This search looks for the biaxial strain in the (001) plane that brings the volume per atom of HfNiGe (half-Heusler) to 16.286 Å³, with a tolerance of 0.040 Å³, using PBE calculations run in CP2K. The calculations are restricted to the following settings: -3.6, -2.4, -1.2 and 0 %.

At 0 %, the starting point, the result is 16.778 Å³.

With the value too high, the choice of the next setting follows from the fact that stretching a crystal usually gives it more volume. Accordingly, -2.4 % is tried next, and it yields 16.290 Å³. This is within the tolerance of the target, so the search ends here.